## A search over thickness of a film with (110) faces for a chosen surface energy of LiCl (rock salt)

Calculations with PBEsol in VASP were used to determine at which thickness of a film with (110) faces the surface energy of LiCl (rock salt) came to 0.374 J/m², within 0.002 J/m². Runs were possible at 3.6, 7.2, 10.7 and 14.3 Å and at no intermediate or further settings.

Starting at 10.7 Å, the first result was 0.370 J/m². The value lay below the target, but one run did not indicate the direction of change. A second run at 14.3 Å gave 0.374 J/m². That value was close enough to 0.374 J/m², and no further runs were made. In total the search took two runs.